Which of 9 films that contain oxygen has a band gap of 2.70 eV, within 0.10 eV? To answer this, candidates are calculated one after another using LDA in SIESTA 5.4.2.

Earlier calculations give the following values of mean nearest-neighbour distance for the candidates.

```
candidate       crystal structure                    film  mean nearest-neighbour distance (Å)
Hf3Si2O10(001)                  –  8 Å, Si at the surface                                1.819
GeO2(0001)                 P3_121                   9.4 Å                                1.753
In2O3(0001)                  R-3c                   9.7 Å                                2.078
CuO(101)                 P4_2/mmc                  12.6 Å                                1.868
Ru2SO3(100)                     –   9 Å, S at the surface                                1.963
HfWO4(100)                 P4/nmm                   7.1 Å                                1.998
K2PdO2(010)                  Immm                   5.3 Å                                2.173
Y3P3S2O10(100)                  –  10 Å, S at the surface                                1.723
CdO(001)                rock salt                  11.7 Å                                2.321
```

Among films that contain oxygen, a larger mean nearest-neighbour distance has mostly gone with a smaller band gap in earlier results. This trend is used to choose which candidate to try.

The first candidate is CuO(101), whose band gap comes out at 0.00 eV. The result lies below the target. The next choice, Y3P3S2O10(100), has a smaller mean nearest-neighbour distance of 1.723 Å and gives 2.62 eV. This is the crystal that was sought, and the search ends here.